## Setting the shear strain between [100] and [010] to reach a chosen mean nearest-neighbour distance in Ti6Al7Co3 (Pmm2)

This section looks at the mean nearest-neighbour distance of Ti6Al7Co3 (Pmm2). We look for the shear strain between [100] and [010] where it equals 2.6424 Å, within 0.0006 Å. All runs use PBE in VASP. The runs are limited to 0, +1.2, +2.4 and +3.6 %.

We begin with a run at 0 %. It gives 2.6550 Å. The search started at one end of the range, and the result was too high. That leaves only the settings on one side. I chose +1.2 % for the next run. The result was 2.6509 Å.

Fitting a straight line to the last two runs, we expect the target at about +3.7 %. We run at +3.6 %, as close as we can get. The result is 2.6422 Å. This result is within the tolerance. The search took three runs in total.